**Picking a crystal from crystals of space group Pnma by its density**

Among 12 crystals of space group Pnma, the search looks for one whose density comes to 9.501 g/cm³, give or take 0.300 g/cm³, calculating candidates one by one with PET-MAD-S 1.6 in UPET. The following table gives the known mean atomic mass for every candidate.

| candidate | mean atomic mass (u) |
|---|---|
| CsPbI3 | 144.16 |
| IrSi | 110.15 |
| CsPbCl3 | 89.29 |
| SrSi2 | 47.93 |
| BaH2 | 46.45 |
| Sr2Si | 67.78 |
| Al2Os | 81.40 |
| LaSeBr | 99.26 |
| TiSi | 37.98 |
| Al2SiO5 | 20.26 |
| ZrVP | 57.71 |
| TiIrSi | 89.39 |

Past results for crystals of space group Pnma suggest that a higher mean atomic mass mostly comes with a higher density. The search leans on that tendency when picking candidates.

For TiIrSi, the first crystal tried, the result is 10.240 g/cm³. Since the value is above the target, the search moves to a crystal with a lower mean atomic mass, namely Al2Os (81.40 u), which gives 9.652 g/cm³. With that, the target of 9.501 g/cm³ is met within the tolerance, and the search has found its crystal after two runs.